I tried to determine the share of Pb replaced by Sn at which SrPb3 (Cu3Au type) reaches a lattice parameter a of 4.880 Å, allowing a deviation of 0.008 Å. All runs were done with MACE-MPA-0 in MACE 0.3.16. My calculations are limited to the settings 0, 33.3, 66.7 and 100 %.

At 0 %, where I began, the value came out as 5.046 Å. Since I had started at one end of the range and the result was too high, I could only move in one direction. I chose 66.7 % next, and it gave 4.937 Å. To go further in the same direction, I ran 100 % next and obtained 4.876 Å. The result is within the tolerance, which ended the search after three runs.